The aim is to identify, among 9 crystals that contain aluminium, one whose minimum direct gap equals 1.996 eV within 0.100 eV. Each candidate is calculated separately in VASP using PBE.

Earlier calculations provide the volume per atom for every candidate, as given in the following table.

| candidate | structure | volume per atom (Å³) |
|---|---|---|
| Al3Ga2InN6 | P31m | 11.82 |
| Al5Ga2As5P2 | R3m | 22.79 |
| ZnAl4CdO8 | F-43m | 10.35 |
| AlGa4As5 | R3m | 23.73 |
| ScAl2In2N5 | C2/m | 10.99 |
| YAlN2 | P4/mmm | 12.25 |
| Al5InWO12 | P1 | 9.95 |
| LiAlAs2O7 | C2 | 11.26 |
| Al2HgS4 | P-42m | 23.23 |

In earlier results for crystals that contain aluminium, those with a larger volume per atom have, for the most part, a smaller minimum direct gap. The selection of candidates takes this into account.

1. The initial calculation, for YAlN2, returns 0.302 eV.
2. Too low. The search turns to ZnAl4CdO8, whose volume per atom of 10.35 Å³ is smaller, and finds 3.110 eV.
3. Linear estimation from the two latest results points to a volume per atom near 11.10 Å³. The remaining candidate closest to this is ScAl2In2N5 (10.99 Å³), for which the result is 2.042 eV.

This lies within the tolerance around the target of 1.996 eV, so this crystal is the one sought. The search required three runs.